SiGe (zinc blende): setting the band gap through the choice of biaxial strain in the (110) plane

The aim was a band gap of 0.72 eV for SiGe (zinc blende), to within 0.02 eV, by adjusting the biaxial strain in the (110) plane. The calculations used G0W0@PBEsol in VASP 6.6.1. These values refer to structures relaxed beforehand with PBEsol. Calculations can only be run at the following settings: 0, +1.2, +2.4 and +3.6 %.

At +2.4 %, the calculation gives 0.79 eV.

Too high, but with only one run the direction is unknown. A run at 0 % gave 0.99 eV.

Linearly, the target would be reached at about +3.2 %. The nearest setting available is +3.6 %, and it yields 0.68 eV.

The search ends without a suitable setting. The target of 0.72 eV lies between the results for +2.4 % and +3.6 %, which are neighbouring settings, but neither result falls within the tolerance. The closer of the two is +3.6 %, with 0.68 eV. A linear interpolation between the two results reaches the target at roughly +3.2 %.

The table that follows lists each of the runs described above, in the order in which they were carried out.

```
strain (%)	band gap (eV)
2.4	0.79
0	0.99
3.6	0.68
```